## Screening point defects in crystals that contain nitrogen by maximum gap near the Fermi level

A maximum gap near the Fermi level of 3.837 eV, within 0.100 eV, is wanted from one of 9 point defects in crystals that contain nitrogen. Calculations with PBEsol in the unnamed code test the candidates one after another. From earlier calculations, the candidates have these distances to the site's neighbours:

| candidate | crystal structure | defect | mean distance to neighbours (Å) |
|---|---|---|---|
| Al2Ga4P5N | C2 | 12.5% Ge | 2.291 |
| LiGe2N3 | Cmc2_1 | O-doped, cell of 36 atoms | 1.876 |
| AlN | wurtzite | 2.78% O | 1.952 |
| Ge3N4 | P31c | O-doped, cell of 28 atoms | 1.919 |
| PtN2 | Pa-3 | Bi-doped, cell of 24 atoms | 2.279 |
| Si2CN4 | Aea2 | Sn-doped, cell of 28 atoms | 1.884 |
| Sc2GaIn2N5 | R3m | S-doped, cell of 40 atoms | 2.440 |
| Si3N4 | P31c | Ga-doped, cell of 28 atoms | 1.879 |
| GaInN2 | P-4m2 | Sn-doped, −0.5% biaxial strain in the (001) plane, cell of 32 atoms | 2.085 |

In point defects in crystals that contain nitrogen, a larger distance to the site's neighbours tends to come with a smaller maximum gap near the Fermi level. Earlier results show this, and it steers the next pick. S-doped Sc2GaIn2N5 is tried first. Its maximum gap near the Fermi level is 0.812 eV. This lies below the target. We move to a smaller distance to the site's neighbours and pick AlN with 2.78% O (1.952 Å). It gives 3.855 eV. The target was 3.837 eV, and this crystal meets it. We stop after two runs.